Aim of these runs: find the pressure at which the mean nearest-neighbour distance of Sr2TiRuO6 (P4/mmm) comes to 2.1130 Å within 0.0009 Å. Method: PET-OMat-S, program: UPET. My calculations are restricted to 0, 1.5, 3 and 4.5 GPa, so the answer has to come from those runs.

First run at 1.5 GPa: 2.1191 Å. The last result is too high, and pressure usually brings the atoms closer together. I therefore chose 4.5 GPa as the next setting. Result: 2.1073 Å.

From a straight line through the last two runs the target should lie at about 3.1 GPa. At 3 GPa, the closest I can use, I get 2.1130 Å. That is within the tolerance, so I stop here after three runs.